Finding the thickness of a film with (100) faces that gives Al4GaAs5 (I-4) a chosen mean nearest-neighbour distance

We vary the thickness of a film with (100) faces for Al4GaAs5 (I-4). The goal is a mean nearest-neighbour distance of 2.4787 Å, within 0.0020 Å. The calculations use PBEsol in GPAW. Settings in between cannot be run. The allowed settings are 4.5, 9, 13.5 and 18 Å.

At 18 Å, the first run gives 2.4719 Å. The first run was made at an extreme setting. Its result was too low. That leaves only the settings on one side. The next choice is 13.5 Å, which gives 2.4777 Å. This result matches 2.4787 Å within the tolerance. So the search is complete.